### Si (diamond): adjusting pressure to reach a wanted mean nearest-neighbour distance

We want to find the pressure at which Si (diamond) has a mean nearest-neighbour distance of 2.322 Å, within 0.002 Å. The runs are done with PBE, using ABINIT. The calculations are limited to a fixed set of settings, namely 0, 1.5, 3, 4.5 and 6 GPa, and no values in between are available.

We begin at 0 GPa and obtain 2.368 Å.

The value so far is too high. Since pressure usually brings the atoms closer together, the next setting should lie on the side this indicates, and so we take 3 GPa, which gives 2.343 Å.

A straight line through the last two runs reaches the target at about 5.5 GPa. The nearest available setting is 6 GPa, and it gives 2.321 Å.

The result is close enough to the target of 2.322 Å, and no further runs are needed.